Which of these 11 crystals of four elements has a bulk modulus of 64 GPa, within 9 GPa? The bulk modulus is calculated with PET-MAD-S 1.6 in UPET, one candidate at a time. From earlier calculations, the candidates have the following values of mean nearest-neighbour distance:

| candidate | structure | mean nearest-neighbour distance (Å) |
|---|---|---|
| NaLiGa2Te4 | P-42c | 2.702 |
| Mg2Hg4Te3S3 | P3m1 | 2.643 |
| YScInN3 | I4mm | 2.257 |
| Mg4PTe2Br | Pmm2 | 2.573 |
| AlGa2Sb2As | C222_1 | 2.542 |
| TaWMo2N4 | Pmm2 | 2.181 |
| Ta2GeSnC2 | P3m1 | 2.182 |
| Al5Ga3Sb4As4 | Pm | 2.526 |
| Ba4H3Cl4F | I-42m | 2.844 |
| Zr3Hf2TiN6 | Cm | 2.226 |
| Sc2TaNbN4 | P-6m2 | 2.204 |

Earlier results for crystals of four elements show that those with a larger mean nearest-neighbour distance mostly have a lower bulk modulus. This helps decide which candidate to try next. A first calculation for NaLiGa2Te4 gives a bulk modulus of 29 GPa. The result is below the target, so the next candidate should have a smaller mean nearest-neighbour distance. Mg2Hg4Te3S3, with 2.643 Å, comes out at 46 GPa. The last two results, joined by a straight line, point to a mean nearest-neighbour distance near 2.581 Å. Of the remaining crystals, Mg4PTe2Br fits best (2.573 Å). Its result is 30 GPa. Mg4PTe2Br didn't behave as the rule of thumb suggests, and the result drifted from the target. Other factors besides the mean nearest-neighbour distance matter here, and we keep going. Since that is too low, we pick AlGa2Sb2As, whose mean nearest-neighbour distance is smaller at 2.542 Å. Its result is 55 GPa. That matches the target of 64 GPa, so the search ends here.